I look for the biaxial strain in the (001) plane at which the volume per atom of Sc3InN4 (C2/m) comes to 11.577 Å³, within 0.020 Å³, using LDA in CP2K 2026.2. The available settings are -1, 0, +1 and +2 %, and I have no runs between them.

My first run is at +1 % and yields 11.410 Å³.
Because stretching a crystal usually gives it more volume and the current value is too low, the next setting to try is +2 %. It gives 11.565 Å³.
It meets the target of 11.577 Å³ within the tolerance, so I made no further runs.